Calculations with PET-OMAD-S, run in UPET, were set up to find the pressure at which the mean nearest-neighbour distance of SrAl2Si2 (P-3m1) reached 2.5778 Å, give or take 0.0030 Å. Only a fixed set of settings was available for the simulations: 0, 1.5, 3 and 6 GPa.

A first calculation at 3 GPa yielded 2.6062 Å.

The value so far was too high. Since pressure usually brings the atoms closer together, the next run used 6 GPa, which gave 2.5762 Å.

With that, the target of 2.5778 Å was met, and the search stopped.

Interpolating between the runs, exactly 2.5778 Å would have been reached at about 5.84 GPa.